## Selecting one of the films that contain nitrogen by its band gap

Among 10 films that contain nitrogen, we look for one with a band gap of 4.095 eV within 0.200 eV. The band gap is calculated for one candidate at a time with PBEsol in VASP 6.6.1. Earlier calculations provide the mean nearest-neighbour distance for every candidate. The following table collects these values.

| candidate | crystal structure | film | mean nearest-neighbour distance (Å) |
|---|---|---|---|
| HfTiRuN3(010) | Imm2 | 6.2 Å | 2.0248 |
| InAlN2(11-20) | R3m | 5.0 Å | 1.8955 |
| ZrTiN2(11-20) | P-6m2 | 7.6 Å | 2.0673 |
| ZnGeN2(11-20) | R3m | 6.4 Å | 1.8383 |
| CsCSN(100) | Pnma | 7.9 Å | 1.7844 |
| GaInAsN(11-20) | P3m1 | 3.6 Å | 2.0680 |
| Ta2NbN3(010) | Amm2 | 7.3 Å | 2.1323 |
| ZrHf2TiN4(010) | C2/m | 6.3 Å | 2.0804 |
| Ta2WPN2(10-10) | – | 9 Å, P at the surface | 2.1258 |
| BN(11-20) | wurtzite | 12.7 Å | 1.5209 |

For films that contain nitrogen, earlier results link the mean nearest-neighbour distance to the band gap. Those with a larger mean nearest-neighbour distance mostly have a smaller band gap. The search makes use of this trend.

The first calculation, for GaInAsN(11-20), gives 1.375 eV. This result is too low, so the next candidate should have a smaller mean nearest-neighbour distance. It is CsCSN(100), with a mean nearest-neighbour distance of 1.7844 Å, and gives 4.172 eV. This crystal is the one that was sought. Its value matches the target of 4.095 eV within the tolerance.